For ScGaSi2O7 (C2) I look for the pressure that brings the band gap to 4.38 eV within 0.02 eV. The runs are PBEsol calculations done in ABINIT. For this question I am restricted to runs at 0, 5, 10 and 15 GPa.

At 0 GPa the result is 4.18 eV. The first run used a setting at one end of the available range, and its result was too low. Only the settings on one side of it are left, so I run 10 GPa next. It gives 4.52 eV.

Drawing a straight line through the two latest results, I expect the target at roughly 5.9 GPa. The nearest setting I can use is 5 GPa. It gives 4.37 eV. This is within the tolerance, so I stop here.